The aim is the biaxial strain in the (111) plane that brings the lattice thermal conductivity at 300 K of LiZnN (half-Heusler) to 16.52 W/(m K), within 0.30 W/(m K). Calculations with PBEsol in VASP 6.6.1 answer this. Computations were restricted to -1.5, 0, +1.5 and +3 %.

At +3 %, the first run yields 10.13 W/(m K). With the first run at an end of the range and its value too low, the remaining candidates all lie on one side. 0 % comes next and yields 15.20 W/(m K). The result moved toward the target without reaching it, so we continue to -1.5 %, which gives 16.33 W/(m K). This meets the target within tolerance, which ends the search.